**Search over biaxial strain in the (001) plane for a wanted volume per atom of TaNb3As2P2 (Cm)**

What biaxial strain in the (001) plane brings the volume per atom of TaNb3As2P2 (Cm) to 16.74 Å³, within 0.02 Å³? This was settled by calculations with PBEsol, using GPAW 26.7.0. The settings at which runs are possible are limited to 0, +0.75, +1.5 and +2.25 %.

First, a run at +0.75 % was made, giving 16.45 Å³. The run so far gave a value that is too low, and stretching a crystal usually gives it more volume. This points towards +1.5 %, which was run next and gave 16.59 Å³.

From a straight line through the last two runs, the target is expected at about +2.30 %. The closest available setting is +2.25 %, and it gave 16.74 Å³. The tolerance is met by this value, so the search was concluded.